**The ionisation energy across sheets that contain zirconium and the search for a target value**

Among 8 sheets that contain zirconium, we look for an ionisation energy of 6.28 eV, within 0.04 eV, and run PBE in SIESTA on one candidate at a time.

Earlier calculations give the band gap of each candidate, as the table lists.

| candidate | band gap (eV) |
|---|---|
| ZrHfTiSe6 | 0.197 |
| Zr2HfTeSe5 | 0.153 |
| ZrS2 | 1.140 |
| ZrSn3S8 | 0.725 |
| ZrSnS4 | 0.201 |
| ZrMoS4 | 0.000 |
| Zr3TiS8 | 0.705 |
| ZrPtSn2S8 | 1.054 |

The choice follows a trend in earlier results for sheets that contain zirconium: a larger band gap usually comes with a higher ionisation energy. ZrS2 comes first and gives 6.47 eV. The result exceeds the target. We therefore pick ZrPtSn2S8, whose band gap is smaller at 1.054 eV, and obtain 6.44 eV. From a linear estimate, the target lies at a band gap of about 0.595 eV. Among the candidates left, Zr3TiS8 is closest with 0.705 eV, giving 6.27 eV. This crystal is the one the search looks for, so it ends here.